**Worked exercise: finding the share of Bi replaced by Sb that gives GeSnBi4Se8 (single layer) a chosen film height**

Problem: at which share of Bi replaced by Sb does the film height of GeSnBi4Se8 (single layer) reach 10.367 Å, within 0.007 Å? We answer this with calculations using LDA in CP2K. Only the settings 0, 25, 50, 75 and 100 % are available for the calculations.

At 50 %, the calculation gives 10.466 Å.

We are above the target. To find the direction, we make a second run at 25 %. It yields 10.472 Å.

The direction was wrong. We switch to the other side and try 75 %. This gives 10.437 Å.

We keep going in the same direction, to 100 %. The value there is 10.368 Å.

The tolerance is met. The search took four runs.